I want to know at which strain along [010] under uniaxial stress the minimum direct gap of Mg2Zn3CdO6 (Cm) comes to 1.31 eV, within 0.01 eV. To find out, I run vdW-DF-cx calculations in SIESTA. Before these calculations, I relaxed the crystal structures with PBEsol. The settings at which I am able to carry out runs are -3, -1.5, 0, +1.5 and +3 %.

The first run, at 0 %, gives 1.28 eV.
The value so far is too low, but I do not yet know which way to go. A second run at +3 % gives 1.34 eV.
A linear estimate based on the last two runs gives about +1.5 %. Since +1.5 % is the nearest setting available, I run it and find 1.31 eV.
That is close enough to the target of 1.31 eV, and I stop after three runs.